Calculations with r2SCAN, performed in VASP, are used to locate the pressure at which Al12CuAgIr2 (P3m1) has a change in volume per atom of −8.518 %, within 0.500 %. Calculations are available only at the following settings: 5, 10, 15 and 20 GPa.

A first calculation at 5 GPa yields −4.130 %. Since the first run already used an extreme setting and its result came out too high, there was no choice about the direction of the next step. That step was 15 GPa, with a result of −11.312 %.

The two latest results, joined by a straight line, suggest about 11.1 GPa. At 10 GPa, the closest available value, the calculation gives −8.771 %. With this result inside the tolerance, the search is complete after three runs.